At which strain along [0001] under uniaxial stress does the Fermi velocity of NiTeSe (P3m1) reach 5.54 ×10⁵ m/s, within 0.01 ×10⁵ m/s? Calculations with WC in Elk answer this. Prior to these calculations, PBEsol was used to relax the structures. At settings other than -1, 0, +1 and +2 %, no runs can be done.

A first calculation at 0 % returns 5.50 ×10⁵ m/s.

Since the value is too low and a single run cannot tell the direction, -1 % is tried next, giving 5.54 ×10⁵ m/s. The target of 5.54 ×10⁵ m/s is met within the tolerance, and the search is complete after two runs.